At what biaxial strain in the (0001) plane does the density of TaW3Te2S6 (P-6m2) come to 8.61 g/cm³? A result within 0.05 g/cm³ is accepted, and each run is made with PBE+D3(BJ) in GPAW. Calculations can be carried out at the following settings only: -1.5, 0, +1.5 and +3 %.

A first run is made at 0 %, and a value of 8.50 g/cm³ is obtained. The next setting is fixed by the observation that stretching a crystal usually lowers its density. As the present value is too low, the run is made at −1.5 %. It gives 8.73 g/cm³. The target of 8.61 g/cm³ cannot be met with the available settings. It falls between the results for the adjacent settings −1.5 % and 0 %, neither of which is close enough. The setting 0 % is the nearest, with 8.50 g/cm³. By straight-line interpolation, the target would be reached at about −0.7 %.